The question here is which pressure gives Na (bcc) a product of resistivity and mean free path of 11.33 ×10⁻¹⁶ Ω m², within 0.20 ×10⁻¹⁶ Ω m², and we settled it with r2SCAN+D3(BJ) calculations in VASP 6.6.1. The available runs are restricted to 0, 2, 4 and 6 GPa, and intermediate settings were not computed.

At 0 GPa, the starting point, the result is 14.19 ×10⁻¹⁶ Ω m². With the first run at an extreme setting giving too high a value, there was only one way to go, and 4 GPa was run next, giving 11.40 ×10⁻¹⁶ Ω m². This is within the tolerance, which ends the search after two runs.